Aim: find the pressure at which the mean nearest-neighbour distance of Ca4CI4 (I4/mmm) reaches 2.8729 Å, within 0.0040 Å. Calculations with SevenNet-0 in SevenNet answer this. Only the settings 0, 1.5, 3 and 4.5 GPa can be computed.

The first run, at 0 GPa, gives 2.9267 Å. Result so far: too high. From physics, pressure usually brings the atoms closer together. The search therefore continues with 1.5 GPa, which gives 2.8977 Å.

Drawing a straight line through the last two results points to about 2.8 GPa. The next run is at 3 GPa, the nearest possible. It gives 2.8740 Å. The target 2.8729 Å is met within the tolerance. The search ends here.